# Tuning the density of LaScAl2O6 (P4/mmm) through the pressure

The density of LaScAl2O6 (P4/mmm) should come to 5.577 g/cm³, within 0.010 g/cm³. The question is which pressure achieves this, and r2SCAN+rVV10 calculations in VASP settle it. Runs were possible at a fixed set of values, namely 0, 3, 6 and 9 GPa.

A first run at 0 GPa returns 5.510 g/cm³. So far the value is too low. Physics tells us that pressure raises the density. That points the search toward 6 GPa. The run there gives 5.656 g/cm³. Following a straight line through the last two points leads to about 2.8 GPa. The nearest setting on offer is 3 GPa, and it yields 5.583 g/cm³. It lies within the tolerance of the target. No further run is needed.